Screening films that contain selenium for a target electron affinity

Calculations with PBEsol in VASP, done for one candidate at a time, are used to find which of 14 films that contain selenium has an electron affinity of 3.56 eV, within 0.03 eV.

From earlier calculations, the band gap of every candidate is already known, as listed below.

| candidate | crystal structure | film | band gap (eV) |
|---|---|---|---|
| ZnSe(10-10) | wurtzite | 13.8 Å | 1.595 |
| GeSb2Se4(11-20) | R-3m | 3.8 Å | 1.173 |
| Pb5Te3Se2(11-20) | R-3m | 4.5 Å | 1.182 |
| ZrHfSe2O2(010) | – | 7 Å, Se at the surface | 0.199 |
| Hg3SeS2(100) | I-4m2 | 4.2 Å | 1.133 |
| NaSbTeSe(11-20) | R3m | 10.6 Å | 0.811 |
| Cd2Hg3Te3Se2(100) | Imm2 | 6.8 Å | 0.811 |
| Te8Se(100) | C2 | 11.1 Å | 0.577 |
| Cd5HgTe3Se3(010) | Cm | 20.0 Å | 0.521 |
| Pb2TeSe(11-20) | R-3m | 4.5 Å | 1.264 |
| MgCd4Te2Se3(11-20) | R3m | 4.4 Å | 2.102 |
| Zn3Cd2Se2S3(11-20) | R3m | 6.0 Å | 2.097 |
| GePbSeS(110) | Pmn2_1 | 7.6 Å | 0.627 |
| Mg3Hg2SeS4(11-20) | R3m | 6.2 Å | 1.718 |

Earlier results for films that contain selenium show that those with a larger band gap mostly have a smaller electron affinity. This guides the choice of candidates.

A first calculation, for Cd2Hg3Te3Se2(100), yields an electron affinity of 4.21 eV.

Since the result is too high, the next candidate has a larger band gap. Mg3Hg2SeS4(11-20), with 1.718 eV, gives 3.94 eV.

The next candidate, MgCd4Te2Se3(11-20), has a larger band gap (2.102 eV), as the last result was too high. It gives 3.59 eV.

The target of 3.56 eV is met within the tolerance by this crystal, and no further candidates are needed.